**Dependence of the volume per atom of TaNO (C2/m) on biaxial strain in the (001) plane**

Aim: to find the biaxial strain in the (001) plane at which the volume per atom of TaNO (C2/m) reaches 13.368 Å³, within 0.030 Å³. Method: r2SCAN calculations in VASP. Calculations can be carried out at the following settings only: -1.6, -0.8, 0, +0.8 and +1.6 %.

Starting at -1.6 %, the calculation yields 13.221 Å³.

The current result is too low. It is known that stretching a crystal usually gives it more volume, so the search moves to -0.8 %, where the value is 13.366 Å³.

With this result inside the tolerance, the search is concluded.